We look for a crystal with a formation energy of 0.888 eV/atom, within 0.100 eV/atom, among 10 crystals of four elements, calculating one candidate after another with LDA in VASP.

What we do know beforehand is the mean atomic mass of every candidate, as follows.

```
candidate            mean atomic mass (u)
Ba2TiSnO6 (Amm2)                       54
VSnPbC (P3m1)                          97
Ca2ZnWO6 (P2_1/c)                      43
TiSnPb2O6 (Pmm2)                       68
Sc2TiSiO7 (Cm)                         25
Ba2TiMnO6 (P4/mmm)                     47
YScGa10Pt2 (Pmmm)                      87
Ta2Nb2AsN3 (C2)                        83
Na2AlAuCl6 (P4/mmm)                    48
V2CdHgO7 (C2)                          48
```

Among crystals of four elements, a higher mean atomic mass has usually gone hand in hand with a higher formation energy. That pattern steers the search.

1. First up is TiSnPb2O6: its formation energy comes out at −2.204 eV/atom.
2. To bring the value up, the next choice has a higher mean atomic mass: VSnPbC, at 97 u, giving 0.832 eV/atom.

That settles it: this is the crystal that meets the target of 0.888 eV/atom.